Which of 13 crystals of space group P-43m has a minimum optical phonon frequency of 147.3 cm⁻¹, within 6.0 cm⁻¹? We calculate the minimum optical phonon frequency for one candidate at a time, with PBE in VASP. The mean atomic mass of every candidate is already known. The table lists it.

| candidate | mean atomic mass (u) |
|---|---|
| Ga4Sb3P | 84.4 |
| CaMg7Sn4 | 57.1 |
| Ga4PN3 | 44.0 |
| B4P3N | 18.8 |
| Al4Sb3P | 63.0 |
| Si5Ge3 | 44.8 |
| Mg4ZrN4 | 27.2 |
| Mg3ZnO4 | 25.3 |
| ZnCd3Se4 | 89.8 |
| Na3SrYSe4 | 62.4 |
| Hf3GeO8 | 61.3 |
| SrLi3AlTe4 | 71.8 |
| B4Sb3P | 54.9 |

For crystals of space group P-43m, earlier results link the two properties: when the mean atomic mass is higher, the minimum optical phonon frequency is mostly lower. We choose candidates with this in mind. B4P3N goes first. It gives 333.2 cm⁻¹. Too high. Al4Sb3P has a higher mean atomic mass, 63.0 u. Its result is 70.4 cm⁻¹. Fit a straight line to the last two results. The target sits at a mean atomic mass of about 50.1 u. B4Sb3P, with 54.9 u, is the best match left and yields 132.2 cm⁻¹. Below the target. Next comes Si5Ge3, with a lower mean atomic mass of 44.8 u. It gives 99.4 cm⁻¹. The rule of thumb fails for Si5Ge3. Its value moves the wrong way. The mean atomic mass explains only part of the trend. The search continues. We need a higher value, so we move to a lower mean atomic mass. Mg4ZrN4 has 27.2 u and gives 205.1 cm⁻¹. We draw a straight line through the last two points. It predicts the target near a mean atomic mass of 36.8 u. The closest remaining candidate is Ga4PN3 (44.0 u). Its result is 147.2 cm⁻¹. So this crystal is the one we want. The search ends.